### The shear modulus of crystals that contain indium: a targeted search

Among 9 crystals that contain indium, we seek one whose shear modulus equals 47 GPa within 4 GPa. The shear modulus is computed with LAK in VASP 6.6.1, for a single candidate per run.

Earlier calculations already give the mean nearest-neighbour distance for every candidate. These values are collected in the following table.

```
candidate,structure,mean nearest-neighbour distance (Å)
Sc3InN4,Pm-3m,2.29
ScInN2,P4/mmm,2.30
InAs,zinc blende,2.69
InN,zinc blende,2.19
InP,wurtzite,2.59
Al2InAsP2,P3m1,2.45
AlInAs2,P-4m2,2.55
ScIn3N4,Pm-3m,2.33
InP,zinc blende,2.59
```

To guide the choice, we rely on a trend seen in earlier results for crystals that contain indium: where the mean nearest-neighbour distance is larger, the shear modulus is mostly lower.

The first candidate is InP (zinc blende). Its shear modulus comes out as 36 GPa.

That is too low, so a crystal with a smaller mean nearest-neighbour distance is next: AlInAs2, with a mean nearest-neighbour distance of 2.55 Å. It gives 38 GPa.

Linear estimate from the last two points: a mean nearest-neighbour distance of about 2.37 Å. The closest remaining candidate is ScIn3N4, at 2.33 Å, and it yields 103 GPa.

That is too high, so a crystal with a larger mean nearest-neighbour distance is next: Al2InAsP2, with a mean nearest-neighbour distance of 2.45 Å. It gives 46 GPa.

That meets the target of 47 GPa, so the search stops with this crystal.